Which of 13 crystals of space group I-42m has a formation energy of -0.547 eV/atom, within 0.100 eV/atom? The formation energy is calculated with PBEsol in VASP, one candidate at a time. We start from earlier calculations of the mean nearest-neighbour distance. The table gives it for every candidate.

```
candidate     mean nearest-neighbour distance (Å)
NaCu2SbS4                                  2.3582
Mg2Sc2GaInC4                               2.2240
Hf3SiO8                                    1.8787
MgCu2SiSe4                                 2.3632
SrEuTi2O6                                  2.0730
LaAl2SbO6                                  2.0053
Si5Sn3                                     2.5875
CaSc2ZrO6                                  2.1108
MnCu2PbS4                                  2.2968
TlCd2AgSe4                                 2.6197
CaTa2PbO6                                  2.1313
LaTiAl2O6                                  1.9687
LiLaSn2O6                                  2.1283
```

Earlier results for crystals of space group I-42m show that a larger mean nearest-neighbour distance mostly goes with a higher formation energy. This guides the choice among these candidates. For the first candidate, Si5Sn3, the formation energy is 0.282 eV/atom. The result is above the target, so we pick a crystal with a smaller mean nearest-neighbour distance. This is MgCu2SiSe4, with 2.3632 Å. It yields -0.522 eV/atom. Its result meets the target of -0.547 eV/atom. This crystal is the answer.